The search covers 12 crystals that contain cadmium, with the goal of an elastic constant C11 of 208.46 GPa within 6.00 GPa. One candidate at a time is calculated with MACE-MPA-0, run in MACE.

The formation energy of each candidate is already known from earlier calculations and is listed in the table below.

```
candidate,structure,formation energy (eV/atom)
CdCuC2O6,R-3,-1.3300
CdCu2SnO4,P-3m1,-0.9637
Cd2Hg2TeS3,P3m1,-0.3171
Cd4SiSnO8,I-4,-1.6389
Mg3Zn2CdO6,P3m1,-2.0654
ZnCdRh4O8,F-43m,-1.0008
HfAl2CdO6,P-3m1,-2.7613
CdO,zinc blende,-1.1342
Zn5CdSe4S2,R3,-0.7117
MgZn2Cd2S5,R3m,-0.8424
GaCd2AgS4,I-42m,-0.5872
CdPb3Te4,R-3m,-0.3997
```

Earlier results for crystals that contain cadmium show that those with a higher formation energy mostly have a lower elastic constant C11. This trend guides the choice of the next candidate.

The first candidate is Zn5CdSe4S2, and its elastic constant C11 comes out as 90.21 GPa.

The value is below the target. The next candidate therefore has a lower formation energy: Mg3Zn2CdO6, at -2.0654 eV/atom, gives 162.81 GPa.

To raise the value toward the target, we move to a lower formation energy with HfAl2CdO6, whose formation energy is -2.7613 eV/atom. Its result is 205.57 GPa.

This crystal is therefore the one that was looked for, and the search ends here.